### Finding the pressure that gives Pd (fcc) its wanted mean nearest-neighbour distance

Which pressure gives Pd (fcc) a mean nearest-neighbour distance of 2.725 Å, within 0.002 Å, is the question here, and calculations with MEAM in LAMMPS 22 Jul 2025 settle it. Runs are available at 0, 2, 4, 6 and 8 GPa and at no other settings.

Starting at 0 GPa, we find 2.750 Å. The search now has a value that is too high. Because pressure usually brings the atoms closer together, it turns to 4 GPa, and this run produces 2.732 Å. Drawing a straight line through the two latest results puts the target near 5.6 GPa. At 6 GPa, the closest setting on offer, the result is 2.724 Å. This is within the tolerance of the target value, so the search ends.